The aim is to find, among 11 crystals that contain aluminium, one whose minimum direct gap is 5.7 eV to within 0.2 eV. Each candidate is calculated in turn with RPBE, using SIESTA 5.4.2. For the structures, we relied on a prior relaxation with PBEsol.

The table below lists the mean atomic mass of each candidate, which is already known.

| candidate | structure | mean atomic mass (u) |
|---|---|---|
| AlGa5As6 | P31m | 68.76 |
| Al3As2P | I-4m2 | 43.63 |
| Al2SiO5 | Cmcm | 20.26 |
| AlIn3P4 | P3m1 | 61.92 |
| Al2O3 | R-3c | 20.39 |
| Al2AsP | R3m | 39.96 |
| Zn2AlInO5 | P6_3/mmc | 39.17 |
| Al5GaP6 | P3m1 | 32.54 |
| BaAl2SnO6 | R32 | 40.60 |
| YAlO3 | R-3c | 32.78 |
| AlGaIn4N6 | P3m1 | 53.34 |

Past results for crystals that contain aluminium point the way: a higher mean atomic mass has mostly come with a smaller minimum direct gap, and the choice follows from that. Our first calculation is for AlGa5As6 and gives 0.9 eV. Too low a value calls for a lower mean atomic mass. The candidate YAlO3, with 32.78 u, is calculated next and gives 5.2 eV. A straight line through the last two results puts the target at a mean atomic mass of about 28.60 u. Of the candidates left, Al5GaP6 comes nearest (32.54 u), and it gives 2.1 eV. The step to Al5GaP6 went against expectations and away from the target. The mean atomic mass alone does not decide the outcome, and we continue from here. Next, because the value is too low, comes Al2SiO5, whose mean atomic mass of 20.26 u is lower. Its result is 5.8 eV. This crystal meets the requirement, which finishes the search after four runs.